**Finding the biaxial strain in the (001) plane that gives SiGe7 (P-43m) the wanted volume per atom**

The goal is a volume per atom of 22.864 Å³ for SiGe7 (P-43m), with a tolerance of 0.020 Å³, and the setting we vary is the biaxial strain in the (001) plane. Each run is a PBE calculation in VASP. We can only run the calculation at a fixed set of settings, namely -1.5, -1, -0.5 and 0 %.

The first run, at 0 %, gives 23.315 Å³. The value so far is too high. We know that stretching a crystal usually gives it more volume, so the next setting should lie on the side that corrects this. That points to -0.5 %, which gives 23.171 Å³. A linear estimate from the last two points puts the target near -1.57 %. So we go to -1.5 %, the closest available setting, and get 22.865 Å³. Since this is within the tolerance of the target value, there is no need for another run.